Sought: the volume per atom that gives Al (Pm-3m) a pressure of 5 GPa ± 1 GPa. Method: revPBE. Program: VASP 6.6.1. Calculations are available only at 18.009, 18.828, 19.646, 20.465, 22.102 and 22.921 Å³.

The first run, at 19.646 Å³, gives 2 GPa. It is known that a smaller volume means a higher pressure. As the value so far is too low, the search continued with 18.828 Å³. The result was 5 GPa. The target is reached at 18.828 Å³ (5 GPa) in two runs.